# A search over the biaxial strain in the (0001) plane for a target density of Rb4PdPtF12 (R-3m)

I ask at which biaxial strain in the (0001) plane the density of Rb4PdPtF12 (R-3m) reaches 4.289 g/cm³, within 0.006 g/cm³, and answer this with PBE calculations in Quantum ESPRESSO. For this question I was limited to -2.4, -1.6, -0.8 and 0 %.

At 0 %, the first calculation yields 4.210 g/cm³. At this point my result was too low. It is known that stretching a crystal usually lowers its density, so the next setting I chose was -0.8 %, and it yielded 4.248 g/cm³.

Drawing a straight line through the two most recent results, I place the target at about -1.66 %. The calculation at -1.6 %, the closest setting available, yields 4.287 g/cm³. The result agrees with 4.289 g/cm³ within the tolerance, which concluded the search. In total I made three runs.